At which biaxial strain in the (110) plane does the mean nearest-neighbour distance of NaInO (P4/mmm) reach 2.324 Å, within 0.001 Å? PBE calculations in CP2K 2026.2 answer this. The entries for this crystal cover 0, +0.75, +1.5 and +2.25 % and no other settings.

The first run, at 0 %, gives 2.308 Å. So far the value is too low. It is known that stretching a crystal usually moves its atoms apart. Accordingly +1.5 % is tried next and yields 2.324 Å. With this run the target of 2.324 Å is reached within the tolerance, after two runs in all.